The question is at which thickness of a film with (311) faces the density of states near the Fermi level of Rh (fcc) reaches 1.514 states/eV per atom, within 0.020 states/eV per atom. Calculations with PBEsol in Quantum ESPRESSO are used to answer it. No settings other than 3.4, 8, 12.5 and 17.1 Å can be run.

The search begins at 17.1 Å, which yields 1.461 states/eV per atom.

The opening run, at an outermost setting, returned a value below the target. All remaining candidates lie on one side of it. The search continues with 8 Å, which gives 1.715 states/eV per atom.

Since the target falls between the values at 8 Å and 17.1 Å, the next setting is 12.5 Å. The result is 1.503 states/eV per atom.

This lies within the tolerance of the target, and the search ends.